For Na2CoNiO4 (P-3m1), we want a volume per atom of 9.343 Å³ (within 0.020 Å³) and ask which biaxial strain in the (0001) plane gives it. Calculations with PBEsol in VASP were used to find out. Our choice was restricted to the settings we could actually run, which were -1.6, -0.8, 0, +0.8 and +1.6 %.

At 0 %, the result is 9.549 Å³.
Since stretching a crystal usually gives it more volume and our value was too high, it made sense to try −0.8 % next. That run gave 9.446 Å³.
Following a straight line through the two latest points, the target should be at roughly −1.60 %. At −1.6 %, the closest setting available, we get 9.344 Å³.
That lies within the tolerance of the target, so no more runs are needed.